We have 12 crystals that contain indium. We want one whose minimum direct gap is 0.72 eV, give or take 0.05 eV. Candidates are calculated one by one with optB86b-vdW in VASP 6.6.1. We start from the mean atomic mass, which is known for all candidates:

| candidate | structure | mean atomic mass (u) |
|---|---|---|
| Y2Sc5InN8 | C222 | 39 |
| AlInP2 | R3m | 51 |
| GaInTe2 | P-6m2 | 110 |
| GaInP2 | R3m | 62 |
| InAlN2 | P3m1 | 42 |
| Al2GaInN4 | I-4 | 37 |
| YScIn2N4 | Pmm2 | 52 |
| InS | P6_3/mmc | 73 |
| GaIn2AsP2 | P3m1 | 73 |
| InAlSb2 | R3m | 96 |
| InTe | R3m | 121 |
| Sc3In2N5 | I4/mmm | 43 |

Earlier work on crystals that contain indium helps here. In those crystals, the minimum direct gap mostly falls as the mean atomic mass rises. So we pick candidates accordingly.

We begin with GaInTe2. It gives 0.26 eV. The result is below the target. We move to InAlSb2, with a lower mean atomic mass of 96 u. Its result is 0.26 eV. That is too low. So we pick a crystal with a lower mean atomic mass: InS, whose mean atomic mass is 73 u. It gives 0.75 eV. This crystal meets the target of 0.72 eV. The search is complete.